This search looks for the biaxial strain in the (10-10) plane at which the band gap of Ba2PCl (R-3m) equals 1.058 eV, with a tolerance of 0.004 eV. The calculations are done with PBEsol in VASP. Calculations are available only at -1.5, 0, +1.5 and +3 %.

A first calculation at 0 % yields 1.038 eV. The result lies below the target. To learn which way to move, a second run is made at +3 %. It gives 1.059 eV. The target was 1.058 eV. This result is within the tolerance, so no further run is needed. By interpolation between the runs, the value of exactly 1.058 eV falls at about +2.86 %.